It is to be determined at which biaxial strain in the (0001) plane a volume per atom of 14.94 Å³ ± 0.03 Å³ is obtained for BaCaSb4O12 (P-31m). MACE-MPA-0+D3(BJ) calculations are run in MACE for this. Only the settings -1.6, -0.8, 0, +0.8 and +1.6 % can be used for the runs.

The search is started at -1.6 %, where 14.50 Å³ results. It is known that stretching a crystal usually gives it more volume. With the current value too low, the search was therefore moved to 0 %, which gave 14.75 Å³. The value moved toward the target without reaching it. Going further, to +0.8 %, gives 14.88 Å³. The direction was right, but the step was too short. A run further on, at +1.6 %, gives 15.02 Å³. A setting that meets the tolerance was not found. The results at +0.8 % and +1.6 %, which are neighbours among the available settings, lie on either side of 14.94 Å³, and the one at +0.8 % is closest, with 14.88 Å³. By linear interpolation, 14.94 Å³ would be reached at about +1.14 %.